For RbBr (rock salt), the question is what pressure gives a band gap of 5.77 eV, within 0.02 eV. Runs at different settings were calculated in GPAW 26.7.0 with HSE06@PBE. The crystal structures used here had been relaxed beforehand with a different method, r2SCAN. It should be kept in mind that runs are possible only at 0, 1, 2, 3 and 4 GPa.

A first run is made at 4 GPa, and it gives 5.87 eV. Since the first result was too high and it came from the setting at the very end of the range, the search had to move in the only direction left. This led to 3 GPa, which gave 5.77 eV. The result is within the tolerance, so the search is complete after two runs.